**Finding the share of Ni replaced by Co at which AlNi (CsCl type) reaches a chosen density**

This part asks at which share of Ni replaced by Co the density of AlNi (CsCl type) comes to 6.119 g/cm³, with a tolerance of 0.010 g/cm³. To answer this, calculations were run with PBEsol in VASP 6.6.1. It should be kept in mind that runs are possible only at 0, 25, 50, 75 and 100 %.

A first run is made at 100 %, and it gives 6.343 g/cm³.

Since the first result was too high and it came from the setting at the very end of the range, the search had to move in the only direction left. This led to 50 %, which gave 6.182 g/cm³.

The last two results suggest, using a straight line, that the target lies at about 30 %. The run at 25 %, the nearest available setting, gives 6.119 g/cm³.

Since this lies within the tolerance, no further runs are needed.